### Mean nearest-neighbour distance of Ni2SiGe (P2_1) as a function of thickness of a film with (100) faces

Goal: find the thickness of a film with (100) faces at which Ni2SiGe (P2_1) has a mean nearest-neighbour distance of 2.300 Å, within 0.001 Å. We use LDA calculations in the unnamed plane-wave code. The data set covers 4.5, 9.1, 13.6 and 18.2 Å and no other settings.

The search begins at 13.6 Å, with a result of 2.313 Å.

Too high. A single run gives no direction, so we try 9.1 Å. The result is 2.305 Å.

This is closer, but not close enough. We go further, to 4.5 Å. The result is 2.300 Å.

This is close enough to 2.300 Å. The search is complete.